Which pressure gives Zn2SeS (P3m1) the wanted lattice parameter c

I looked for the pressure that brings the lattice parameter c of Zn2SeS (P3m1) to 6.3471 Å, within 0.0030 Å, using PBE+D3 in Quantum ESPRESSO and trying one setting after another. Runs are possible only at 0, 0.5, 1, 1.5 and 2 GPa, so that is the set of settings to choose from.

The first setting was 0 GPa, with a result of 6.3997 Å. The value so far was too high, and since pressure usually shortens the lattice parameters, the next setting had to lie on the side that corrects this. I chose 0.5 GPa, which gave 6.3861 Å. From a linear estimate based on the last two runs, the target should lie near 1.93 GPa, so I went to the nearest available setting, 2 GPa, and got 6.3481 Å. Since this lies within the tolerance, the search was complete after three runs.